### Finding the pressure that gives MgZn3Se2S2 (P3m1) a chosen minimum direct gap

This search looks for the pressure that gives MgZn3Se2S2 (P3m1) a minimum direct gap of 1.65 eV ± 0.02 eV. The runs are made with WC in FLEUR. The geometries come from an earlier relaxation with PBEsol. The available settings are limited to 0, 2, 4 and 8 GPa.

A first calculation at 8 GPa yields 2.04 eV. The first run used an end setting. Its result is too high. So the remaining candidates all lie on one side. The run at 2 GPa comes next. It yields 1.77 eV.

Joined by a straight line, the last two runs reach the target at about -0.7 GPa. So the next run is at 0 GPa, the nearest setting available. It gives 1.66 eV. This matches the target of 1.65 eV within the tolerance. The search stops here.